### Search over pressure for a target volume per atom in HgSe (zinc blende)

Calculations with r2SCAN in VASP determine at which pressure the volume per atom of HgSe (zinc blende) comes to 26.38 Å³ within 0.20 Å³. The available settings are limited to 0, 2, 4, 6 and 8 GPa.

The search begins at 4 GPa, which gives 27.75 Å³.

We know that pressure lowers the volume per atom. As the present value is too high, the search continues with 6 GPa and obtains 27.00 Å³.

A linear estimate from the last two runs places the target near 7.7 GPa. We run the closest available setting, 8 GPa, and obtain 26.36 Å³.

This satisfies the tolerance, and the search concludes.